Biaxial strain in the (001) plane needed to reach a target minimum direct gap in BaNaCeAsO6 (F-43m)

We look for the biaxial strain in the (001) plane at which the minimum direct gap of BaNaCeAsO6 (F-43m) equals 1.859 eV, allowing a tolerance of 0.020 eV. The answer comes from calculations with PBEsol in VASP 6.6.1. For this question, results exist at -4.5, -3, -1.5 and 0 % only.

The first run, at 0 %, gives 1.770 eV. Run one used an extreme setting and fell short of the target. With only one direction left to try, -3 % came next and gave 1.981 eV.

From the last two runs, a linear estimate places the target at roughly -1.3 %. The next run is at -1.5 %, the closest available setting, and yields 1.871 eV. This is within the tolerance, so the search ends here.